Among 8 crystals that contain rhodium, the task is to find a crystal whose density of states near the Fermi level is 0.8 states/eV per atom to within 0.1 states/eV per atom. The density of states near the Fermi level is calculated with vdW-DF-C09, in SIESTA, candidate by candidate. The crystal structures had been relaxed beforehand with PBEsol. Known values of mean atomic mass for all candidates are as follows.

| candidate | structure | mean atomic mass (u) |
|---|---|---|
| PtRhMo6 | Pm-3 | 109.2 |
| NiAgRh6 | P-6m2 | 98.0 |
| Ni2Cu2Rh | I4/mmm | 69.5 |
| TiAl2Rh | Pmc2_1 | 51.2 |
| CoRh3 | Cmmm | 91.9 |
| Co2Rh | I4/mcm | 73.6 |
| V3Rh | Pm-3n | 63.9 |
| Ti2CuRh | P4/mmm | 65.5 |

For crystals that contain rhodium, earlier data link a higher mean atomic mass to a higher density of states near the Fermi level in most cases, and this steers the selection.

Candidate one is NiAgRh6: 1.8 states/eV per atom.

As the value is above the target, TiAl2Rh is chosen next for its lower mean atomic mass of 51.2 u. It yields 0.8 states/eV per atom.

This crystal is the one sought, and the search ends.